**Which of the crystals that contain bismuth has the wanted formation energy**

Here are 14 crystals that contain bismuth. We want one whose formation energy comes to −2.19 eV/atom, within 0.10 eV/atom. Candidates are calculated one after another with r2SCAN in VASP. Earlier calculations already give the mean nearest-neighbour distance of each candidate. The table below lists them.

\begin{tabular}{lr}
\hline
candidate & mean nearest-neighbour distance (Å) \\
\hline
Sr3LaBi2 (Immm) & 3.443 \\
BaNaTiBiO6 (F-43m) & 2.157 \\
V4Fe4Bi3Sb (P-43m) & 2.525 \\
CuBiBr4 (R-3m) & 2.539 \\
K2Bi4S7 (C2/c) & 2.654 \\
TaBiO4 (P-4m2) & 2.129 \\
ZnBi2 (I4/mmm) & 3.025 \\
Ag3Bi2SbTe6 (P-3m1) & 3.048 \\
Ag2Bi (P6/mmm) & 2.957 \\
CaCdBiF (P4/nmm) & 2.715 \\
BiPO4 (Cmcm) & 1.681 \\
Na2SnBiAsS6 (P3) & 2.520 \\
InCu2Pd2SnBi2 (P3m1) & 2.689 \\
AuBiSe2 (R-3m) & 2.862 \\
\hline
\end{tabular}

Past calculations on crystals that contain bismuth point to a trend. A larger mean nearest-neighbour distance mostly comes with a higher formation energy. This guides the choice of candidates.

The search opens with ZnBi2. Its formation energy is 0.22 eV/atom.

This is above the target. A candidate with a smaller mean nearest-neighbour distance should help, and BiPO4 has one, at 1.681 Å. Its result is −2.14 eV/atom.

This crystal matches −2.19 eV/atom closely enough. The search is over.